## Locating the pressure at which Li3Sb (Fm-3m) attains a given Young's modulus

At what pressure does the Young's modulus of Li3Sb (Fm-3m) reach 89 GPa, within 1 GPa? We answer this with PBEsol calculations in Quantum ESPRESSO 7.5. Runs are limited to 0, 1.5, 3 and 4.5 GPa, and no intermediate settings are available.

We begin at 0 GPa, which gives 65 GPa. A value that is too low at the outermost setting leaves only one direction for the search. The next run therefore used 1.5 GPa, and the value obtained was 74 GPa. From the last two runs, a linear estimate puts the target at roughly 4.0 GPa. The run at 4.5 GPa, the nearest available setting, gives 89 GPa. This agrees with the target of 89 GPa within the tolerance, and the search ends after three runs.